Goal for Li2AgSb (Cmcm): find the biaxial strain in the (001) plane at which its mean nearest-neighbour distance reaches 2.793 Å, within 0.002 Å. We calculate this with PET-MAD-S 1.6 in UPET 0.3.1. The available settings are limited to 0, +0.8, +1.6 and +2.4 %, and the answer must be sought among these.

The first run, at 0 %, gives 2.770 Å. The value so far is too low. Since stretching a crystal usually moves its atoms apart, the next run uses +1.6 %, which gives 2.793 Å. Close enough to 2.793 Å, so we're done.